## Finding the isotropic strain that gives HfN (rock salt) a chosen shortest interatomic distance

For HfN (rock salt), we searched for the isotropic strain at which the shortest interatomic distance equals 2.329 Å to within 0.003 Å, using r2SCAN as implemented in the unnamed code. The setting can take only the values 0, +0.5, +1, +1.5, +2, +2.5 and +3 %, and no other values were available for the calculations.

We started at 0 %, which gives 2.263 Å. Our value is too low. We know that stretching the lattice lengthens the bonds, so the next setting to try is +1.5 %, and it yields 2.297 Å.

Fitting a straight line to the last two points gives an estimate of about +2.91 %. The next run is at the nearest available setting, +3 %, and gives 2.331 Å. With this, the target of 2.329 Å is met within the tolerance, and the search is finished after three runs.